Our question is this: which strain along [010] under uniaxial stress brings the uniaxial stress of In5AsP4 (Imm2) to 2.37 GPa, to within 0.20 GPa? To find out, we run calculations with PBE in VASP. We can only run the calculations at the following settings: -3, -1.5, +1.5 and +3 %. Values in between are not available.

The calculation at −1.5 % comes first and gives −1.25 GPa. So far the value is too low. Here some physics helps: more stretching needs more tensile stress. Following that, we try +1.5 % and get 1.17 GPa. If we draw a straight line through the last two results, it hits the target at about +3.0 %. We run the nearest available setting, +3 %, and get 2.25 GPa. We have hit the target of 2.37 GPa closely enough, so no more runs are needed. In total the search took three runs.

The runs described so far are gathered in the table below, from first to last.

| strain (%) | uniaxial stress (GPa) |
|---|---|
| −1.5 | −1.25 |
| 1.5 | 1.17 |
| 3 | 2.25 |